**Tuning the minimum direct gap of GaInO3 (R32) by biaxial strain in the (0001) plane**

We search for the biaxial strain in the (0001) plane that brings the minimum direct gap of GaInO3 (R32) to 1.670 eV within 0.005 eV, using PBE in VASP. Runs are available at -2.25, -1.5, -0.75 and 0 % and at no other setting.

A first calculation at 0 % gives 1.573 eV. With the first run at an end setting already too low, the search continues in the one direction left open. It tries -0.75 % and obtains 1.611 eV. The last two runs define a straight line that hits the target at about -1.91 %. We calculate at the nearest available setting, -2.25 %, which gives 1.667 eV. This falls inside the tolerance, and no further run is needed.